**A hunt through crystals of four elements for a given band gap on the k-point mesh**

This search runs through 10 crystals of four elements, one PBE+U calculation in VASP at a time, until a band gap on the k-point mesh of 3.8 eV, within 0.1 eV, turns up. Gaps under 0.1 eV are given as zero.

The search can draw on the mean atomic mass, known for all candidates and listed below.

| candidate | structure | mean atomic mass (u) |
|---|---|---|
| GdGaRu6Ge5 | P6mm | 92.0 |
| GaNiBO4 | Pnma | 29.0 |
| Mn2Ag2Ge2O7 | Ama2 | 44.8 |
| NaCrCu2F7 | C2/c | 30.5 |
| RbLi2FeO3 | Cmcm | 29.0 |
| La2GdCd2As6 | C2/m | 100.9 |
| CsMnFeO4 | Cm | 44.0 |
| Ca2CoAsO6 | C2/m | 31.0 |
| KVFeO4 | Cmcm | 30.0 |
| Na3Cr2BiO6 | C2/m | 39.8 |

In earlier results for crystals of four elements, candidates whose mean atomic mass is higher mostly have a band gap on the k-point mesh that is smaller. This guides which one the search tries.

First up is NaCrCu2F7, yielding 0.0 eV.

Too low. We turn to GaNiBO4, whose mean atomic mass is lower at 29.0 u, and obtain 3.8 eV.

The result meets the target of 3.8 eV, so this crystal is the answer.